Search over the pressure for a target mean nearest-neighbour distance in CeCu2Si2 (I4/mmm)

Calculations with PBEsol (VASP 6.6.1) are used to find the pressure that brings the mean nearest-neighbour distance of CeCu2Si2 (I4/mmm) to 2.4395 Å, within 0.0030 Å. Calculations are available only at the following settings: 0, 4, 8 and 12 GPa.

The first setting, 4 GPa, yields 2.4819 Å. The current value is too high. Since pressure usually brings the atoms closer together, the next run uses 8 GPa and gives 2.4603 Å. A straight line through the last two runs reaches the target at about 11.9 GPa. The nearest available setting, 12 GPa, gives 2.4410 Å. This agrees with the target within the tolerance. The search ends after three runs.